Search among crystals of four elements for a target effective hole mass

Among 12 crystals of four elements, an effective hole mass of 0.699 mₑ, within 0.080 mₑ, is sought. Each candidate is calculated in turn with PBEsol in GPAW 26.7.0. Earlier calculations give the band gap for each candidate, as follows.

\begin{tabular}{lrr}
\hline
candidate & structure & band gap (eV) \\
\hline
NaCNO & R3m & 4.42 \\
ZrHf2SnO8 & I-42m & 3.71 \\
Ba3HfAl2O8 & Cm & 2.69 \\
LiGaSeS & P2/m & 0.81 \\
Cs5KTe2H2 & I4/mmm & 1.85 \\
MgZnSeS & R3m & 1.88 \\
Mg2Zn2Te3S & Pm & 0.53 \\
Zn8Te4Se3S & I-4m2 & 0.88 \\
ZnCdSe2O6 & P2\_1/c & 3.30 \\
BaZrAl2O6 & P4/mmm & 1.68 \\
CsGeI2Cl & Pmmm & 1.66 \\
BaTi2SnO6 & Imm2 & 1.36 \\
\hline
\end{tabular}

The choice is guided by earlier results for crystals of four elements: a larger band gap usually comes with a larger effective hole mass. Starting with Ba3HfAl2O8 gives an effective hole mass of 1.776 mₑ. This is too high, so the next candidate has a smaller band gap: Zn8Te4Se3S, with 0.88 eV. It gives 0.196 mₑ. Following a linear estimate, the target should lie at a band gap of about 1.46 eV. No remaining crystal is closer to this than BaTi2SnO6, at 1.36 eV. Its result is 0.850 mₑ. No candidate was found for the target of 0.699 mₑ. The expected band gap lies between 0.88 eV and 1.36 eV, as set by the results and the search rule, and no untried candidate has a value there. BaTi2SnO6 came closest, with 0.850 mₑ.